For Ga5As3N2 (C2), the task is to find the share of As replaced by Sb at which the lattice parameter b equals 5.33 Å to within 0.01 Å. The runs below are PBEsol calculations done in VASP. You may choose only among 0, 33.3, 66.7 and 100 %, since no other settings can be run.

A first calculation at 33.3 % yields 5.26 Å. That is too low. To find out which way to move, a second run at 100 % is needed. It gives 5.42 Å. The last two runs define a straight line, which crosses the target at about 62 %. At 66.7 %, the nearest available setting, the result is 5.33 Å. This meets the tolerance, and the search finishes.